## Finding the biaxial strain in the (110) plane that gives Al5CuW2 (P4/mmm) the wanted in-plane stress

So, for Al5CuW2 (P4/mmm), we're looking for the biaxial strain in the (110) plane where the in-plane stress comes out at 2.684 GPa, within 0.600 GPa. Each run is a PET-MAD-S 1.6 calculation in UPET 0.3.1. Before guessing, remember that the setting can only be -1.6, -0.8, +0.8 and +1.6 %, because those are the runs we are able to do.

The first run, at -0.8 %, gives -3.282 GPa. With the value too low, and given that more stretching needs more tensile stress, the next setting to try is +0.8 %. It gives 2.954 GPa. Here the result is inside the tolerance, and the search is done after two runs. Between the runs, an interpolation puts exactly 2.684 GPa at about +0.731 %.